Matching a target effective hole mass within a set of crystals of three elements

Among 13 crystals of three elements, one with an effective hole mass of 2.26 mₑ, within 0.08 mₑ, was searched for by calculating candidates one by one with PBE+D3(BJ) in Quantum ESPRESSO. Structural relaxation had been carried out beforehand with PBEsol. The band gap of each candidate, known from earlier calculations, is listed in the following table.

| candidate | structure | band gap (eV) |
|---|---|---|
| Si3GeO8 | P2/m | 3.9 |
| MgZn3O4 | Cm | 1.4 |
| Al5GaN6 | P31m | 3.8 |
| NaLi2F3 | Immm | 7.7 |
| B8P3N5 | Cm | 1.1 |
| Al2InP3 | P3m1 | 1.3 |
| MgHgSe2 | P3m1 | 0.3 |
| BaSrO4 | Pmn2_1 | 2.5 |
| Na3BrCl2 | P-6m2 | 4.0 |
| Be2TeSe | P-4m2 | 1.8 |
| Al2GaP3 | P3m1 | 1.6 |
| GaInO3 | R3c | 1.8 |
| Cs2HgSe2 | Pbam | 2.0 |

The choice of the next candidate was based on earlier results for crystals of three elements, in which a larger band gap mostly accompanies a larger effective hole mass.

We began with MgZn3O4, whose effective hole mass comes out as 0.66 mₑ. With the value below the target, we turned to Si3GeO8, whose band gap is larger at 3.9 eV, giving 1.27 mₑ. Being too low, the value calls for a larger band gap. For NaLi2F3, with 7.7 eV, the result is 2.32 mₑ. Accordingly, this is the crystal being sought, found after three runs.